### Finding the share of Bi replaced by Sb that gives Ba2ZnBi2 (Ibam) the wanted mean nearest-neighbour distance

Our question is this: which share of Bi replaced by Sb brings the mean nearest-neighbour distance of Ba2ZnBi2 (Ibam) to 3.090 Å, to within 0.003 Å? To find out, we run calculations with PBE in CP2K. The available settings are 0, 25, 50, 75 and 100 %, and runs can only be done at these values.

Our first run is at 100 %. It gives 3.062 Å. Here is what we know so far: the first run used the end of the range, and its value is too low. The remaining settings all lie on one side of it. Trying 50 % next, we get 3.091 Å. Good, that lies within the tolerance of the target value. The search ends here. Between the runs, the value should pass 3.090 Å at about 51.7 %, if we interpolate.